## Search for the biaxial strain in the (0001) plane that gives TaNb3Se4S4 (P3m1) the wanted mean nearest-neighbour distance

The aim is to find the biaxial strain in the (0001) plane at which TaNb3Se4S4 (P3m1) has a mean nearest-neighbour distance of 2.536 Å (within 0.001 Å), using PBE+D3(BJ) calculations carried out with VASP. Runs are restricted to 0, +1.2, +2.4 and +3.6 %.

At +1.2 %, the initial value is 2.527 Å.

It is known that stretching a crystal usually moves its atoms apart. With the current value too low, +2.4 % is chosen next and yields 2.536 Å. That is close enough to 2.536 Å, and the search concludes after two runs.